Matching a required effective electron mass within a set of crystals of two elements

From 9 crystals of two elements, a crystal is to be identified whose effective electron mass is 0.37 mₑ, within 0.01 mₑ. The effective electron mass is obtained one candidate at a time from MS2 calculations in VASP.

The table below lists the band gap of each candidate, as obtained in earlier calculations.

| candidate | band gap (eV) |
|---|---|
| SiO2 (P6_222) | 6.053 |
| Al2O3 (R-3c) | 6.746 |
| SnO2 (rutile) | 1.393 |
| Cs2O (R-3m) | 1.081 |
| GeO2 (P6_222) | 3.250 |
| CsCl (CsCl type) | 5.862 |
| Sn3As4 (P-43m) | 0.717 |
| SnO2 (P6_222) | 2.343 |
| B6As (R-3m) | 2.865 |

The choice is guided by earlier results for crystals of two elements: where the band gap is larger, the effective electron mass is mostly larger as well.

The search begins with SnO2 (rutile). Its effective electron mass is calculated to be 0.19 mₑ. As the value falls short of the target, the next candidate should have a larger band gap. This is CsCl, at 5.862 eV, which gives 0.57 mₑ. The last two results suggest, by a linear estimate, a band gap of about 3.510 eV. GeO2 is closest among those left, at 3.250 eV. It yields 0.37 mₑ. The result matches the target of 0.37 mₑ within the tolerance, so this crystal is the one looked for, found after three runs.